Which of these 12 crystals that contain iridium has a density of states near the Fermi level of 0.253 states/eV per atom, give or take 0.040 states/eV per atom? We go through them one by one, computing the density of states near the Fermi level with revTPSS in VASP 6.6.1. Earlier calculations provide the mean nearest-neighbour distance for all of the candidates, collected in this table:

```
candidate,structure,mean nearest-neighbour distance (Å)
LaIrGe,I4_1md,2.6711
AlGaIr2,P4/mmm,2.5978
PtIr,R-3m,2.7277
PtIrW2,Pmm2,2.7238
Al6CuIr,P-6m2,2.4844
IrO2,rutile,1.9721
LaIr5,P6/mmm,2.7108
Al2RhIr,P4/mmm,2.5787
Pt2Ir2SiGe3,Pm,2.4508
PtIrSi,half-Heusler,2.4333
LaIr3Si2,P6/mmm,2.5748
PtIr,Cmmm,2.6696
```

What guides the choice is a trend in earlier results for crystals that contain iridium: where the mean nearest-neighbour distance is larger, the density of states near the Fermi level is mostly higher too.

The first calculation is for PtIr (Cmmm), and the result is 1.164 states/eV per atom. The value lies above the target. A crystal with a smaller mean nearest-neighbour distance should help, so PtIrSi (2.4333 Å) is next, giving 0.283 states/eV per atom. The result for PtIrSi is 0.283 states/eV per atom, close enough to 0.253 states/eV per atom, and that took two runs in total.